## Search among crystals with the rock-salt structure for a crystal with a given maximum zone-centre phonon frequency without LO shift

The question is which of 11 crystals with the rock-salt structure has a maximum zone-centre phonon frequency without LO shift of 85 cm⁻¹, within 10 cm⁻¹. I calculate the maximum zone-centre phonon frequency without LO shift for one candidate at a time with CHGNet 0.3.0 in the chgnet package. For each candidate the mean nearest-neighbour distance is available from earlier calculations and is listed here.

```
candidate  mean nearest-neighbour distance (Å)
HfN                                      2.266
PbTe                                     3.287
ZrN                                      2.307
MgO                                      2.128
LaAs                                     3.071
TaB                                      2.299
TiN                                      2.124
LiCl                                     2.573
FeTe                                     2.662
ScN                                      2.261
TaSi                                     2.536
```

For crystals with the rock-salt structure, earlier results show the mean nearest-neighbour distance and the maximum zone-centre phonon frequency without LO shift mostly moving in opposite directions: a larger mean nearest-neighbour distance, a lower maximum zone-centre phonon frequency without LO shift. I choose the candidates with this in mind.

1. Run 1: HfN, with a maximum zone-centre phonon frequency without LO shift of 220 cm⁻¹.
2. With the result above the target, I go to a larger mean nearest-neighbour distance and calculate LiCl (2.573 Å). It gives 162 cm⁻¹.
3. From a straight line through the previous two points, I expect the target at a mean nearest-neighbour distance of roughly 2.981 Å. I calculate LaAs (3.071 Å), the nearest one left, and obtain 64 cm⁻¹.
4. Since the result falls short of the target, I choose FeTe, with a smaller mean nearest-neighbour distance of 2.662 Å. It yields 84 cm⁻¹.

That matches the target of 85 cm⁻¹ within the tolerance, and I stop after four runs.